### Finding the pressure that gives In8As7P (I-42m) a desired mean nearest-neighbour distance

Suppose we need the mean nearest-neighbour distance of In8As7P (I-42m) to be 2.5975 Å, within 0.0010 Å. Calculations with PBEsol in VASP tell us which pressure achieves this. Calculations are available only at the following settings: 0, 0.5, 1 and 2 GPa.

Starting at 0 GPa, the result is 2.6121 Å. The value so far is too high. Since pressure usually brings the atoms closer together, the next setting to try is 1 GPa, which gives 2.5975 Å. This is within the tolerance, so the search ends here after two runs.